**The maximum atomic spin moment of MnAuC2O6 (R-3) as a function of pressure**

For MnAuC2O6 (R-3), the task is to locate the pressure that gives a maximum atomic spin moment of 3.59 μB, with a tolerance of 0.03 μB. The runs are done with LDA in VASP. We cannot choose the setting freely, because runs are possible only at 0, 5, 10 and 20 GPa.

A first calculation at 0 GPa yields 3.65 μB.
Since the first run, made at the end of the range, gave a value that was too high, every setting that could lower it lies on the same side. We take 10 GPa next and find 3.49 μB.
Drawing a straight line through the last two results, we expect the target near 3.8 GPa. We run the closest available setting, 5 GPa, and obtain 3.58 μB.
This result is close enough to the target of 3.59 μB, and the search stops after three runs.